Target: a mean nearest-neighbour distance of 1.8853 Å ± 0.0006 Å for Al3GaO6 (R3). Setting varied: strain along [0001] under uniaxial stress. Method: PET-OMAD-S in UPET 0.3.1. Runs are available only at 0, +1.5, +3 and +4.5 %.

At 0 %, the starting point, the result is 1.8737 Å.

Because stretching a crystal usually moves its atoms apart, a value that is too low calls for a move toward +1.5 %. That run gives 1.8775 Å.

A straight line through the last two runs reaches the target at about +4.6 %. The nearest available setting, +4.5 %, gives 1.8856 Å.

The result matches the target of 1.8853 Å within the tolerance, so the search stops after three runs.